For 12 crystals that contain germanium, PBE calculations in GPAW determine the effective electron mass one crystal at a time until one matches 0.397 mₑ within 0.040 mₑ.

Earlier calculations give the band gap of each candidate, listed below.

| candidate | band gap (eV) |
|---|---|
| Ge3Sn3N8 (Pm) | 0.537 |
| SiGe (R-3m) | 0.398 |
| SiGe4SnN8 (C2/m) | 1.212 |
| Zn2SiGeAs4 (I-4) | 0.404 |
| Cs2GePbI6 (P4/m) | 1.010 |
| Ge3Sn3N8 (R-3m) | 0.701 |
| Zr2Si3GeN8 (C2/m) | 0.330 |
| Na2GeS3 (Cmc2_1) | 2.241 |
| Hf3Ge3N8 (C2) | 1.726 |
| TiGe2SnO6 (R3m) | 1.447 |
| W2GeSnO10 (Pm) | 0.865 |
| BaZr2GeO6 (Pmm2) | 3.209 |

Among crystals that contain germanium, a larger band gap mostly goes with a larger effective electron mass, according to earlier results. The search uses this to pick candidates.

W2GeSnO10 comes first and gives an effective electron mass of 0.744 mₑ. Too high, so we choose Zr2Si3GeN8, whose band gap is smaller at 0.330 eV. Its result is 0.373 mₑ. This is the crystal the search looks for, so the search stops.